### Searching crystals of space group P6/mmm for a target volume per atom

Candidates: 12 crystals of space group P6/mmm. Wanted: a volume per atom of 24.4 Å³, tolerance 2.0 Å³. The volume per atom is computed candidate by candidate with revPBE in the unnamed code.

Each candidate's mean atomic mass is known in advance:

| candidate | mean atomic mass (u) |
|---|---|
| Se | 78.97 |
| Si | 28.09 |
| Be | 9.01 |
| Lu | 174.97 |
| Cs | 132.91 |
| Ru | 101.07 |
| Ge | 72.63 |
| Zr | 91.22 |
| Bi | 208.98 |
| Ba | 137.33 |
| Ir | 192.22 |
| Mg | 24.30 |

For crystals of space group P6/mmm, earlier results link mean atomic mass and volume per atom. A higher mean atomic mass mostly means a larger volume per atom. The next candidate is chosen on that basis.

Cs is calculated first. It gives 140.3 Å³. That is too high. Next comes a crystal with a lower mean atomic mass: Be, at 9.01 u. It gives 8.3 Å³. Drawing a straight line through the last two results gives a mean atomic mass of about 24.12 u. Mg, at 24.30 u, is the nearest candidate left. Its result is 23.9 Å³. This is the crystal the search was for. The search ends.